## Screening crystals of space group P3m1 for a target mean nearest-neighbour distance

This search covers 9 crystals of space group P3m1. The target mean nearest-neighbour distance is 2.68 Å, within 0.05 Å. Candidates are calculated one after the other with r2SCAN+D3(BJ) in VASP 6.6.1. The mean atomic mass is already known for each candidate:

\begin{tabular}{lr}
\hline
candidate & mean atomic mass (u) \\
\hline
Ga2In2TeSe3 & 91.7 \\
TiSeS & 53.0 \\
Bi8TeSe3 & 169.7 \\
GaB3PN3 & 21.9 \\
InH2N & 32.7 \\
ZrHfSnS6 & 64.5 \\
Ti2Re2Se7S & 87.8 \\
MgZnSe2 & 61.9 \\
HgPbTe2 & 165.7 \\
\hline
\end{tabular}

Earlier data on crystals of space group P3m1: mean atomic mass and mean nearest-neighbour distance mostly rise together. So a higher mean atomic mass points to a larger mean nearest-neighbour distance. This guides the selection.

The search starts with Bi8TeSe3. Result: 3.02 Å.

Too high. So the next candidate has a lower mean atomic mass. This is HgPbTe2, at 165.7 u. Result: 2.89 Å.

The last result is too high, so the search moves to a lower mean atomic mass. Ti2Re2Se7S (87.8 u) gives 2.51 Å.

Below the target. Next candidate: Ga2In2TeSe3, with a higher mean atomic mass of 91.7 u. Result: 2.60 Å.

Status after four runs: no crystal found. The wanted mean atomic mass lies between 91.7 u and 165.7 u, according to the data and the search rule. No candidate left to try has a mean atomic mass in this window. The closest result came from Ga2In2TeSe3 (2.60 Å).